The target is a band gap of 3.842 eV, within 0.200 eV, among 11 crystals that contain fluorine. Each candidate's band gap is calculated in turn with rev-vdW-DF2 in VASP 6.6.1.

For each candidate, the formation energy is known from previous calculations:

```
candidate  structure  formation energy (eV/atom)
Ge2AsF        Pmn2_1                       -0.66
GeF2        fluorite                       -2.03
Cr2Cl3F3          R3                       -1.90
GePbI2F2        R-3m                       -1.31
CuBiNF           R3m                       -0.23
MgCu2F12       P-4m2                       -1.32
MoBiF          P-6m2                       -0.32
SnPbPF          Amm2                       -0.67
BeCdH2F2        Cmmm                       -1.24
GeF2            Pnma                       -2.17
LiBiNF          P3m1                       -1.08
```

In earlier results for crystals that contain fluorine, the band gap was mostly smaller where the formation energy was higher. I took this as the guide for the search.

I started with Ge2AsF. Its band gap comes out as 0.629 eV.

That is too low, so the next candidate has a lower formation energy: GeF2 (fluorite), at -2.03 eV/atom. It gives 3.822 eV.

This is the crystal I was looking for, so the search ends here.